We determine the share of Cd replaced by Zn at which the density of TaCd2N3 (C2/m) reaches 9.561 g/cm³, within 0.020 g/cm³, using r2SCAN calculations in the unnamed code. Calculations are available only at 0, 25, 50 and 100 %.

We begin at 25 %, which gives 9.596 g/cm³. This is above the target, and a single run does not show which way to move, so a second run is made at 100 %. It gives 9.368 g/cm³.

With the target bracketed by 25 % and 100 %, the next calculation is at 50 %, yielding 9.550 g/cm³. This value falls within the tolerance, and no further runs are needed. Interpolation between the runs places the exact value of 9.561 g/cm³ at about 44.0 %.

All runs are collected in the table below, in the order of execution.

<table>
<tr><th>share replaced (%)</th><th>density (g/cm³)</th></tr>
<tr><td>25</td><td>9.596</td></tr>
<tr><td>100</td><td>9.368</td></tr>
<tr><td>50</td><td>9.550</td></tr>
</table>